The maximum zone-centre vibration frequency of Si (diamond) depends on the share of Si replaced by Ge. We look for the share of Si replaced by Ge at which it equals 392.73 cm⁻¹, within 3.00 cm⁻¹. All runs use PBEsol in GPAW 26.7.0. Runs are possible only at the settings 0, 25, 62.5, 75 and 100 %.

We begin at 25 %. The result is 486.03 cm⁻¹. The value exceeds the target. We do not yet know the direction of change, so a second run is made at 62.5 %. The result is 401.89 cm⁻¹. The direction is correct. The step was too small, so we try 75 %. This gives 394.63 cm⁻¹. The result agrees with the target 392.73 cm⁻¹ within the tolerance. We stop after three runs.